Here the task is to find which strain along [0001] under uniaxial stress gives BN (P-6m2) a volume per atom of 8.709 Å³, within 0.007 Å³, and vdW-DF-cx calculations in SIESTA do the work. What we have to work with is a fixed set of settings, namely 0, +0.5, +1 and +1.5 %.

Beginning at 0 %, the result is 8.584 Å³. What we have so far is too low. Physics helps here: stretching a crystal usually gives it more volume. Following that, the next setting is +1 %, and it gives 8.671 Å³. Following a straight line through the last two results lands us near +1.44 %. Running at the closest setting, +1.5 %, we get 8.714 Å³. So we have hit the target of 8.709 Å³ within the tolerance, and it took three runs in total.

To keep track of everything, the table below collects every run described above, in the order it was made.

```
strain (%)	volume per atom (Å³)
0	8.584
1	8.671
1.5	8.714
```